### The band gap of Li2TaNbO6 (R3) as a function of biaxial strain in the (11-20) plane

We search for the biaxial strain in the (11-20) plane that brings the band gap of Li2TaNbO6 (R3) to 3.423 eV within 0.008 eV, using PBEsol in ABINIT. Runs are available at 0, +0.75, +1.5 and +2.25 % and at no other setting.

Our first run uses 0 % and returns 3.482 eV.

With the first run at an end setting already too high, the search continues in the one direction left open. It tries +1.5 % and obtains 3.372 eV.

The linear estimate from the last two runs points to about +0.80 %, so we run at +0.75 %, the closest available setting. It yields 3.423 eV.

This falls inside the tolerance, and no further run is needed.